### Finding the pressure that gives Sc2GaN3 (Immm) a target density

Goal: a density of 5.63 g/cm³ for Sc2GaN3 (Immm), within 0.02 g/cm³, by varying the pressure. All runs use PET-OMat-S+D3(BJ) in UPET 0.3.1. Only the settings 0, 5, 10 and 20 GPa are available for runs.

Starting at 0 GPa, the result is 5.19 g/cm³. It is known that pressure raises the density. As the value so far is too low, 5 GPa is chosen next and yields 5.32 g/cm³. From a straight line through the last two results, the target lies near 16.9 GPa. At 20 GPa, the closest available setting, the result is 5.64 g/cm³. This is within the tolerance, so the search ends.